The aim is an ionisation energy of 5.889 eV, within 0.040 eV, among 10 films with (010) faces. Each candidate gets its own PBEsol calculation in GPAW. For the structures, a prior r2SCAN relaxation was used.

Earlier calculations already give the band gap of every candidate, listed below.

```
candidate,crystal structure,film,band gap (eV)
Ta2O5(010),Cmmm,13.0 Å,0.7
BiSeI(010),Pnma,8.5 Å,1.8
GaIn2SbAs2(010),Imm2,12.9 Å,0.6
Ga3In2As5(010),Cm,4.1 Å,1.6
Ga4Sb3As(010),Cm,4.3 Å,1.1
MgCd2Te2Se(010),Cm,4.5 Å,2.4
PbSO3(010),P2_1/m,5.3 Å,3.3
GaIn3P4(010),Cm,8.1 Å,1.6
Al3Ga2P5(010),Cm,5.8 Å,0.4
AlGaInP3(010),Cm,5.9 Å,0.6
```

For films with (010) faces, past results show a larger band gap usually together with a higher ionisation energy. Candidates are picked accordingly.

1. A first calculation on Ga3In2As5(010) returns 5.124 eV.
2. The result lies below the target, so the search moves to a larger band gap. PbSO3(010), at 3.3 eV, gives 5.862 eV.

This is the crystal we were looking for, so the search stops here.